Using rev-vdW-DF2 in VASP, I calculated the effective electron mass for one candidate at a time, to find which of 10 crystals of space group P2/m reaches 0.514 mₑ within 0.009 mₑ. The table below lists the minimum direct gap of each candidate, as known from earlier calculations.

```
candidate  minimum direct gap (eV)
SnPbI4                         1.8
SnPbCl4                        2.5
SnPbBr4                        2.1
CdPbBr4                        2.9
HfSeS                          0.7
MgZnI4                         2.2
GeBiSbTe4                      0.4
HfPt2SnS8                      1.1
HfPtS4                         0.9
ZrPtS4                         0.8
```

Among crystals of space group P2/m, a larger minimum direct gap has mostly gone together with a larger effective electron mass in earlier results, and this guided the search.

1. The first calculation, for SnPbBr4, gave 0.385 mₑ.
2. To bring the value up, the next crystal needed a larger minimum direct gap. I took CdPbBr4, with 2.9 eV, and the result was 0.682 mₑ.
3. On a straight line through the two latest results, the target corresponds to a minimum direct gap of about 2.4 eV. Among the remaining crystals, SnPbCl4 is closest at 2.5 eV. It gave 0.531 mₑ.
4. A linear estimate from the last two results gives a minimum direct gap of about 2.5 eV. The closest remaining candidate is MgZnI4, with 2.2 eV, which gave 0.508 mₑ.

That result identifies the crystal I was looking for, and no further candidates were examined.